Among 10 crystals of space group P3m1, I search for an effective hole mass of 0.325 mₑ within 0.020 mₑ, using r2SCAN in GPAW 26.7.0 for one candidate after another.

Earlier calculations provide the band gap for each candidate, as follows.

\begin{tabular}{lr}
\hline
candidate & band gap (eV) \\
\hline
Zn3HgTe4 & 0.89 \\
Cd6TeSeS4 & 0.30 \\
Mg4SiGeO8 & 4.82 \\
ZnPbSeS & 0.78 \\
ZnCd5Se3S3 & 1.14 \\
Mg3Cd3Te5Se & 1.20 \\
MgZn7Se2S6 & 2.16 \\
ZnPb2Te2Se & 0.71 \\
AlGa5Sb6 & 0.54 \\
MgZn3O4 & 1.68 \\
\hline
\end{tabular}

Earlier results for crystals of space group P3m1 show that those with a larger band gap mostly have a larger effective hole mass. I used this to choose among the candidates.

For Zn3HgTe4, the first candidate, I get 0.240 mₑ. The last result falls short, so I turn to ZnCd5Se3S3, whose band gap of 1.14 eV is larger. This gives 0.330 mₑ. ZnCd5Se3S3 meets the target with 0.330 mₑ, after two runs.